# Indium-doped crystals with a chosen change in volume per atom

The aim is to find, among 14 indium-doped crystals, a crystal whose change in volume per atom is 1.88 %, to within 0.20 %. Candidates are calculated one after the other using r2SCAN in VASP 6.6.1. From earlier calculations, the candidates have the following values of distance to the site's neighbours.

| candidate | crystal structure | defect | mean distance to neighbours (Å) |
|---|---|---|---|
| GeSnTeS | R3m | In-doped, cell of 28 atoms | 2.783 |
| MgTiO3 | R3c | In-doped, cell of 40 atoms | 2.082 |
| Mg5Te3Se2 | R-3m | In-doped, cell of 30 atoms | 2.977 |
| AlAgO2 | R-3m | In-doped, cell of 28 atoms | 2.131 |
| Li2CdGeSe4 | I-42m | In-doped, cell of 40 atoms | 2.646 |
| Si3N4 | P6_3/m | In-doped, cell of 28 atoms | 2.020 |
| WSnO4 | P2_13 | In-doped, cell of 24 atoms | 2.211 |
| Ba5Al5Pb | P-6m2 | In-doped, cell of 33 atoms | 2.839 |
| Ti3Au | Pm-3n | In-doped, cell of 32 atoms | 2.903 |
| Cs4Au7Sn2 | R-3m | In-doped, cell of 26 atoms | 2.750 |
| Li2CdPb | Heusler | In-doped, cell of 32 atoms | 2.982 |
| Si3Ge | Pm | In-doped, cell of 24 atoms | 2.536 |
| Si | P6_3/mmc | In-doped, cell of 36 atoms | 2.534 |
| SiGe2C3 | Cm | In-doped, cell of 36 atoms | 2.212 |

The choice here is guided by earlier results for indium-doped crystals, where a larger distance to the site's neighbours has mostly come with a smaller change in volume per atom.

1. The first crystal calculated is In-doped GeSnTeS. Its change in volume per atom is 0.15 %.
2. That is below the target. Next comes In-doped Si3Ge, with a smaller distance to the site's neighbours of 2.536 Å, and it gives 1.98 %.

That matches 1.88 % within the tolerance, so this crystal is the one sought, found after two runs.